Calculations with PBEsol in Quantum ESPRESSO were performed for one candidate at a time, in order to identify among 10 crystals of space group P-3m1 one whose formation energy is -0.373 eV/atom, within 0.080 eV/atom.

The following table gives the mean nearest-neighbour distance of the candidates, taken from earlier calculations.

| candidate | mean nearest-neighbour distance (Å) |
|---|---|
| Sc3AuRh2 | 2.7572 |
| AlAuS2 | 2.5069 |
| Li2LaYCu4P4 | 2.4599 |
| Hf4BS2N | 2.3729 |
| Sc5FeN6 | 2.1699 |
| Sc3Au2Pt | 2.8588 |
| HgPt2Se3 | 2.5204 |
| Ba2CaF6 | 2.4766 |
| Mg2ZnO3 | 2.1063 |
| Ge2Pb | 2.5352 |

Earlier results for crystals of space group P-3m1 show that those with a larger mean nearest-neighbour distance mostly have a higher formation energy. This relation was used to guide the choice of candidates.

First, Sc5FeN6 was calculated, yielding a formation energy of -1.743 eV/atom.

A crystal with a larger mean nearest-neighbour distance was needed after this low value, and Li2LaYCu4P4, at 2.4599 Å, was calculated, giving -0.858 eV/atom.

According to a linear estimate, a mean nearest-neighbour distance of about 2.6188 Å is required. The nearest candidate left is Ge2Pb, at 2.5352 Å, which gave 0.219 eV/atom.

A straight line through the last two results indicates a mean nearest-neighbour distance near 2.4938 Å. Among those left, AlAuS2 (2.5069 Å) is nearest and gave -0.420 eV/atom.

The result matches the target of -0.373 eV/atom, and the search among the crystals was ended.